The task is to find, among 15 crystals that contain silicon, a crystal with an estimated Vickers hardness of 31.31 GPa within 0.90 GPa. We use r2SCAN in the unnamed code and treat the candidates one by one.

The following table gives, for every candidate, the formation energy known from earlier calculations.

```
candidate,formation energy (eV/atom)
Si13Sn (R3),0.03
Si2Ge3Sn (Cmc2_1),0.04
Si3Ge5 (P-43m),0.01
Si7Ge5 (P3m1),0.03
Si6GeSn5 (P31m),0.12
SiGe4Sn3 (P-43m),0.06
Si7GeC8 (P3m1),-0.26
Si4GeSn3 (P-43m),0.14
Si9Ge2Sn (Cm),0.05
SiSn (R-3m),0.25
Si13C (R3),0.05
Si9GeSn2 (P31m),0.11
Si7Ge (Pm),0.02
SiC (zinc blende),-0.36
Si7Ge4C (Cm),0.19
```

The choice of the next candidate follows a trend seen in earlier results for crystals that contain silicon: a higher formation energy mostly comes with a lower estimated Vickers hardness. We take Si4GeSn3 first and obtain an estimated Vickers hardness of 6.92 GPa. Too low a value calls for a lower formation energy. With -0.36 eV/atom, SiC fits, and its calculation yields 30.68 GPa. The crystal therefore satisfies the condition, and the search stops here.